### Search over thickness of a film with (0001) faces for a chosen electron affinity of Al2O3 (R-3c)

This search looks for the thickness of a film with (0001) faces at which the electron affinity of Al2O3 (R-3c) equals 1.75 eV within 0.01 eV. Each run is a PBEsol calculation in Quantum ESPRESSO 7.5. Calculations can be run at 6.5, 8.7, 10.8 and 13 Å, but not at values in between or beyond these.

At 13 Å, the first calculation yields 1.72 eV. Because the first run, at the end of the range, gave a value that was too low, I could only move in one direction. I chose 10.8 Å and obtained 1.75 eV. That is within the tolerance, so the search stops here.